Calculations with PBE+D3(BJ) in GPAW 26.7.0, one candidate at a time, are used to find which of 11 crystals that contain chlorine has a band gap of 2.152 eV, within 0.080 eV.

For each candidate, the formation energy is available from earlier calculations, as listed here.

```
candidate     structure  formation energy (eV/atom)
Ca2CdSnCl8         P4mm                      -1.672
CuSbCl2F2          P4mm                      -1.238
TiBr3Cl              P2                      -1.475
ZrHfP2Cl2            Pm                      -1.165
KNbCl6             P2_1                      -1.598
Zr2CdHgP3Cl3         Cm                      -0.733
HfCl4              P2/c                      -1.960
Br2Cl3F3             Cm                      -0.550
TiPbCl6              R3                      -1.516
CuAsCl4            C2/m                      -0.581
SnCl4              P2/c                      -1.052
```

We can be guided by a trend seen before in crystals that contain chlorine: those with a higher formation energy mostly have a smaller band gap. We start with Zr2CdHgP3Cl3. The calculation gives 0.497 eV. The value falls short, which points to a crystal with a lower formation energy. For TiPbCl6 (formation energy -1.516 eV/atom) the calculation yields 2.002 eV. The linear estimate from the last two results is a formation energy of about -1.594 eV/atom. We take KNbCl6, whose formation energy of -1.598 eV/atom is nearest, and obtain 2.172 eV. This crystal meets the requirement, and we stop here after three runs.